### Screening crystals that contain oxygen for a target elastic constant C11

The task was to identify which of 11 crystals that contain oxygen has an elastic constant C11 of 242 GPa within 7 GPa. The elastic constant C11 was computed successively for individual candidates with PBEsol in Quantum ESPRESSO 7.5.

The formation energy of each candidate, known from earlier calculations, is listed in the following table.

| candidate | structure | formation energy (eV/atom) |
|---|---|---|
| Ba2TaAlO6 | P4/mmm | -3.0635 |
| Al2GaInO6 | P-3m1 | -2.3879 |
| Mg2HgO3 | I4/mmm | -1.7543 |
| Ba2NbAlO6 | Fm-3m | -3.0570 |
| LiAlO2 | I4_1/amd | -2.7712 |
| Ca6GeO8 | Fm-3m | -2.8287 |
| SrHfO3 | cubic perovskite | -3.4384 |
| Na2O | antifluorite | -1.2146 |
| KLaHf2O6 | P4/mmm | -3.3548 |
| AlGaIn2O6 | P-6m2 | -2.0853 |
| NaTlO2 | R-3m | -1.1257 |

The choice of candidates was guided by earlier results for crystals that contain oxygen, in which a higher formation energy mostly goes with a lower elastic constant C11.

We began with SrHfO3, for which the elastic constant C11 is 369 GPa. Since the result is too high, AlGaIn2O6, whose formation energy is higher at -2.0853 eV/atom, was calculated next, giving 289 GPa. Fitting a straight line to the last two points, the target corresponds to a formation energy near -1.2904 eV/atom. Na2O, at -1.2146 eV/atom, is the nearest candidate left and yields 107 GPa. Linear estimation from the two most recent results points to a formation energy of about -1.8604 eV/atom. Among the remaining crystals, Mg2HgO3, with -1.7543 eV/atom, is closest and gave 243 GPa. With the tolerance met, this crystal is identified as the one sought.